Among 12 crystals of space group P-31m, one with a mean nearest-neighbour distance of 2.823 Å to within 0.040 Å was sought. Candidates were calculated one at a time with LDA in CP2K. Below, the candidates are listed together with their mean atomic mass, which is known beforehand.

```
candidate  mean atomic mass (u)
MgZn5Te6                     93
CdAs2O6                      40
Mg5ZnTe6                     79
Si6O                         26
ScI3                        106
PbAs2O6                      50
SbI3                        126
GaGeTe3                     105
NiP2O6                       24
PbSb2O6                      61
BiI3                        147
CaAs2O6                      32
```

Since, for crystals of space group P-31m, a higher mean atomic mass has mostly been found together with a larger mean nearest-neighbour distance, this trend served as a guide for the choice.

Calculation starts with CdAs2O6, which gives 1.889 Å.

Since the value falls short, a candidate with a higher mean atomic mass comes next. That is SbI3 (126 u), which gives 3.014 Å.

A straight line through the last two results puts the target at a mean atomic mass of about 111 u. Of the remaining candidates, ScI3 comes nearest (106 u) and gives 2.837 Å.

Hence this crystal is the one being looked for, and no further candidates need to be examined.